Finding a crystal with a target density among crystals of four elements

Suppose we need a crystal with a density of 17.13 g/cm³, within 0.40 g/cm³, and we have 11 crystals of four elements to choose from. The density is calculated with MACE-MPA-0 in MACE 0.3.16, one candidate at a time. Before calculating anything, we collect the known mean atomic mass of every candidate in a table.

| candidate | mean atomic mass (u) |
|---|---|
| BaLiCuO2 (Imma) | 48 |
| TaIrWMo (F-43m) | 163 |
| Y2Ni3AsCl (R3m) | 66 |
| CrCoNi2B4 (Pm) | 34 |
| HfTa8AlC6 (P-6m2) | 108 |
| ZnCdRh4O8 (F-43m) | 51 |
| GaB2PN2 (P3m1) | 25 |
| Ba4Zr3SnO12 (P4/mmm) | 57 |
| Li2TaNbO6 (C2/m) | 38 |
| Ti2GeSnO8 (Immm) | 35 |
| Al2B2PN3 (Pm) | 19 |

We can let earlier results guide the search. Among crystals of four elements, those with a higher mean atomic mass have mostly also shown a higher density. For Ti2GeSnO8, the first candidate, the result is 5.25 g/cm³. That falls short of the target, so we move to a higher mean atomic mass and calculate TaIrWMo (163 u). The result is 16.90 g/cm³. This crystal therefore meets the target of 17.13 g/cm³ within the tolerance, and the search stops after two runs.